### Finding a given transverse speed of sound among crystals of space group P4/mmm

Calculations with PBEsol in VASP are used, one candidate at a time, to find which of 15 crystals of space group P4/mmm reaches a transverse speed of sound of 2.2 km/s, allowing 0.1 km/s.

The following table lists the candidates with the mean atomic mass of each, taken as known.

```
candidate	mean atomic mass (u)
CaPbS2	77.8
Y2ScAlO6	34.6
AlRu2Mo3	86.2
BaHf2PbO6	79.8
LuAlIn2	107.9
LaPdPb2	164.9
TiMoC2	42.0
Ga2Cu	67.7
Ba2TaSnO6	67.0
CaMg2SbN	44.9
Cs2ClF	80.1
Ti3Cu2Mo	61.1
TiZnIr2	124.4
TaAlPt2	149.5
ZrNbC2	52.0
```

Earlier results for crystals of space group P4/mmm point to a tendency for the transverse speed of sound to be lower when the mean atomic mass is higher, and the search makes use of this. Starting with Ti3Cu2Mo, the calculation gives 2.5 km/s. To bring the result down, a crystal with a higher mean atomic mass is needed, and Ga2Cu, with a mean atomic mass of 67.7 u, gives 2.1 km/s. This result lies within the tolerance, and the crystal is the one sought.